We look for an ionisation energy of 6.717 eV, within 0.300 eV, among 13 films that contain caesium. The candidates are calculated one after the other with r2SCAN, run in GPAW 26.7.0. Earlier calculations give the band gap of each candidate. The table below lists these values.

| candidate | crystal structure | film | band gap (eV) |
|---|---|---|---|
| CsAuBr3(100) | I4/mmm | 15.3 Å | 1.2 |
| CsAsF6(11-20) | R-3 | 11.1 Å | 6.5 |
| CsCrCl3(100) | C2/m | 6.2 Å | 0.9 |
| CsSbF6(11-20) | R-3 | 7.6 Å | 6.8 |
| CsCN(010) | Amm2 | 11.5 Å | 4.9 |
| Cs2Te3(110) | Cmc2_1 | 13.7 Å | 1.0 |
| CsNa2Bi(110) | Heusler | 11.5 Å | 0.4 |
| Cs2Se(001) | Pnma | 10.7 Å | 2.0 |
| CsCl(110) | CsCl type | 11.2 Å | 5.2 |
| CsBaI3(001) | Pnma | 10.1 Å | 4.2 |
| Cs3BrCl2(10-10) | P-3m1 | 8.6 Å | 4.2 |
| CsClO3(11-20) | R3m | 12.7 Å | 5.8 |
| Cs2PtBr6(110) | Fm-3m | 15.6 Å | 1.6 |

A trend from earlier results guides the choice. Among films that contain caesium, those whose band gap is larger mostly have an ionisation energy that is higher. We begin with Cs3BrCl2(10-10). Its ionisation energy comes out as 5.368 eV. We are below the target, so the next crystal should have a larger band gap. CsClO3(11-20) fits, with 5.8 eV, and gives 6.565 eV. That is close enough to 6.717 eV, and the search ends with this crystal.